The aim was to find which of 11 films with (010) faces had an ionisation energy of 6.56 eV, within 0.10 eV. The ionisation energy was calculated with PBE0@PBE in GPAW 26.7.0, one candidate at a time. Before these calculations, all structures had been relaxed using PBEsol.

Earlier calculations had already given the band gap of every candidate. These values were as follows.

```
candidate        crystal structure    film  band gap (eV)
AlGaB2N4(010)                   Cm   5.7 Å           4.47
AlGa2N3(010)                  Immm   4.2 Å           3.16
AlIn2SbP2(010)                Imm2  10.6 Å           1.63
Al3AsP2(010)                  Imm2   5.9 Å           1.45
Al3GaP4(010)                    Cm   5.8 Å           2.60
LaTaO4(010)                   C2/c  17.1 Å           6.48
ZrHfO4(010)                     Pc  10.1 Å           6.01
GaInN2(010)                 Pmc2_1  17.5 Å           2.09
ZnCd3HgTe5(010)                 Cm   6.8 Å           2.79
Rb2S(010)                     Pnma   5.0 Å           2.65
Sr2ZnWO6(010)               P2_1/c   8.4 Å           4.89
```

For films with (010) faces, earlier results showed that the ionisation energy was mostly higher where the band gap was larger. The search made use of this.

1. First, GaInN2(010) was calculated, giving 6.25 eV.
2. A result that low called for a larger band gap. The next candidate, Al3GaP4(010), with a band gap of 2.60 eV, gave 6.57 eV.

The result matched the target of 6.56 eV within the tolerance, so this crystal was the one sought.